This section finds the biaxial strain in the (001) plane giving Ti2CN (P4/mmm) a Fermi velocity of 5.90 ×10⁵ m/s, within 0.01 ×10⁵ m/s, using PBEsol calculations in Quantum ESPRESSO 7.5. Calculations are available only at 0, +1, +2 and +3 %.

Starting value: 6.11 ×10⁵ m/s at 0 %. Result of the first run, at an extreme setting: too high. Settings on one side are therefore excluded, and +1 % is run next. It gives 6.00 ×10⁵ m/s. Fitting a straight line to the last two results puts the target near +1.9 %. The run at +2 %, the closest available setting, gives 5.90 ×10⁵ m/s. That lies within the tolerance, so no further runs are made.